Screening crystals that contain silicon for a target band gap

The aim here is to find which of 14 crystals that contain silicon has a band gap of 7.6 eV within 0.3 eV, calculating the band gap with HSE06 in VASP 6.6.1 for one candidate at a time. The crystal structures used here had been relaxed beforehand with PBEsol.

Each candidate's mean atomic mass, available before the search, appears in the table below.

```
candidate  structure  mean atomic mass (u)
HfSi5C6         P3m1                 32.58
Hf2SiSnO8         Pm                 52.65
SiO2          P3_221                 20.03
TiSi3O8         Immm                 21.68
TiSi3O8           C2                 21.68
Si4Ge5Sn          Cm                 59.42
Mg8Si3Ge       Pm-3m                 29.28
SiGeO4         I-4m2                 27.45
PtSi4           Ccce                 61.48
Si7Ge9            Pm                 53.14
Si2As2O       Cmc2_1                 44.40
Mg4SiGe         R-3m                 32.99
GaSiPbH         P3m1                 76.50
Mg8SiGe3       Pm-3m                 36.70
```

Among crystals that contain silicon, a higher mean atomic mass has mostly gone along with a smaller band gap in earlier results, which served as a guide in this search.

Starting with HfSi5C6, the calculation yields 1.8 eV. The value is too low, which points to a crystal with a lower mean atomic mass, and SiO2, whose mean atomic mass is 20.03 u, yields 7.7 eV. This is the crystal the search was looking for, so no further candidates were examined.